Among 12 crystals that contain selenium, the aim is to find a crystal with a band gap of 1.52 eV, within 0.06 eV. Each candidate is calculated in turn, using PBEsol+D3(BJ) in GPAW. These calculations start from structures relaxed in a preceding step with r2SCAN. The mean atomic mass of every candidate is already known and is listed in the table below.

```
candidate          mean atomic mass (u)
Zn6Te2Se3S (P3m1)                  76.4
Se2C (C222_1)                      56.7
Cu2B2SeS3 (C2)                     40.5
In2CdSe4 (I-4)                     94.0
Hg2TeSe (I-42d)                   151.9
CdHgTeSe (I-4m2)                  129.9
Cu2SiSe3 (Cc)                      65.3
Cd6Te2Se3S (P3m1)                  99.9
Hg6Te2Se3S (P3m1)                 144.0
Zn3Se2S (I-4m2)                    64.4
Zn2SeS (I-42d)                     60.4
Mg6Te2Se3S (P3m1)                  55.8
```

For crystals that contain selenium, a higher mean atomic mass has mostly been found together with a smaller band gap in earlier results. The search uses this to decide which candidate to calculate next.

For Cu2SiSe3, the first crystal calculated, the band gap is 0.32 eV.

The result falls short of the target, so the search moves to Cu2B2SeS3, whose mean atomic mass of 40.5 u is lower. It gives 1.67 eV.

A linear estimate based on the last two results points to a mean atomic mass of about 43.3 u, so Mg6Te2Se3S, whose mean atomic mass of 55.8 u is nearest among those left, is calculated next. It gives 1.52 eV.

This crystal is therefore the one the search was looking for, and the search ends after three runs.